# Search over share of Pb replaced by Sn for a target lattice parameter a of CsPbBr3 (cubic perovskite)

The aim is to find the share of Pb replaced by Sn at which CsPbBr3 (cubic perovskite) has a lattice parameter a of 5.82 Å, within 0.01 Å. Each run is a vdW-DF-C09 calculation in SIESTA 5.4.2. Runs are possible at 0, 33.3, 66.7 and 100 % only.

A first calculation at 33.3 % yields 5.79 Å.
The value is too low, and a single point gives no direction. A second run at 0 % gives 5.82 Å.
This matches the target within tolerance. Two runs in total.